Searching crystals of the Cu3Au type that contain palladium for a target Fermi velocity

Goal: a Fermi velocity of 7.441 ×10⁵ m/s ± 0.200 ×10⁵ m/s among 13 crystals of the Cu3Au type that contain palladium. Candidates are calculated one by one (PBEsol, SIESTA). From earlier calculations, the candidates have the following volumes per atom.

| candidate | volume per atom (Å³) |
|---|---|
| LaPd3 | 17.99 |
| InPd3 | 15.74 |
| Cd3Pd | 18.12 |
| MnPd3 | 14.29 |
| MgPd3 | 14.94 |
| HfPd3 | 15.40 |
| YPd3 | 16.68 |
| LuPd3 | 16.20 |
| Ni3Pd | 11.52 |
| NiPd3 | 13.62 |
| AuPd3 | 15.12 |
| TiPd3 | 14.39 |
| Pd3Pt | 14.54 |

In earlier results for crystals of the Cu3Au type that contain palladium, volumes per atom and Fermi velocities mostly rise together, a larger volume per atom going with a higher Fermi velocity. This guides the choice.

1. The first run, for TiPd3, gives 2.523 ×10⁵ m/s.
2. Too low, hence Cd3Pd, with volume per atom 18.12 Å³, which is larger. It gives 11.974 ×10⁵ m/s.
3. By a straight line through the last two results, the target lies at a volume per atom of about 16.33 Å³, so LuPd3 (16.20 Å³) is next: 4.213 ×10⁵ m/s.
4. A straight line through the last two results puts the target at a volume per atom of about 17.00 Å³. Nearest among those left is YPd3 (16.68 Å³), which gives 4.608 ×10⁵ m/s.
5. Below the target, so a larger volume per atom is needed: LaPd3, at 17.99 Å³, gives 7.546 ×10⁵ m/s.

This matches 7.441 ×10⁵ m/s within the tolerance, so this crystal is the one looked for.